### Finding the pressure that gives MnCuO2 (P4/mmm) the right change in volume per atom

This search looks for the pressure that brings the change in volume per atom of MnCuO2 (P4/mmm) to -3.14 %, to within 0.20 %, using PBE in VASP. Runs are available at 1.5, 3, 4.5 and 6 GPa and at no other settings.

The search begins at 6 GPa, where the result is -5.78 %. The search began at the edge of the range, where the result turned out too low. That narrowed the options to settings on one side only, and the following run, with 3 GPa, gives -3.15 %. The result sits close enough to the target to count as a hit, and the search finishes after two runs.